Here the task was to find, among 9 crystals of space group Pm, a crystal with an electronic permittivity of 2.23 (tolerance 0.10). We worked through them one by one with r2SCAN+D3(BJ) calculations in the unnamed code. Before any of this, the crystal structures had been relaxed with r2SCAN. From earlier calculations we already had the band gap of each candidate, listed below.

```
candidate     band gap (eV)
Cs2AsPH4O8              5.1
Ca4ClF7                 6.6
Cs4Sn4Br5Cl7            3.2
ScAl2GaN4               3.7
Mg4ClF7                 5.1
Ba4ClF7                 6.7
Y2ScGaN4                2.0
Cs4Sn4BrCl11            3.4
YScAlGaN4               2.2
```

The choice was guided by earlier results for crystals of space group Pm, where those with a larger band gap mostly had a lower electronic permittivity.

Our first calculation was for YScAlGaN4 and gave an electronic permittivity of 5.76. With the result above the target, we chose Ca4ClF7, which had a larger band gap at 6.6 eV, and got 2.29. That matched 2.23, which made this the crystal we had been after.